Locating a crystal with a given elastic constant C11 among crystals of space group P422

Using MACE-MPA-0 in MACE, we calculate the elastic constant C11 of 8 crystals of space group P422 one at a time until one comes to 86 GPa, within 9 GPa.

Earlier calculations give the following values of mean nearest-neighbour distance for the candidates.

```
candidate,mean nearest-neighbour distance (Å)
HfNbGe2O8,1.8844
TaNbSe8,2.5869
HfWTe8,2.8605
HfWS8,2.3152
TaNbS8,2.2997
CoNiW8Si2,2.4720
ZrWTe8,2.8581
TaNbTe8,2.8945
```

We choose with a rule drawn from earlier results for crystals of space group P422: a larger mean nearest-neighbour distance mostly means a lower elastic constant C11.

The first candidate is HfNbGe2O8, with an elastic constant C11 of 314 GPa. The result lies above the target. We therefore move to CoNiW8Si2, with a larger mean nearest-neighbour distance of 2.4720 Å, and obtain 470 GPa. The result for CoNiW8Si2 moved away from the target, against the rule of thumb, so the mean nearest-neighbour distance is evidently not all that counts. We continue the search. To bring the value down, we pick TaNbTe8, whose mean nearest-neighbour distance of 2.8945 Å is larger. This yields 88 GPa. The search is therefore over: this crystal meets the requirement.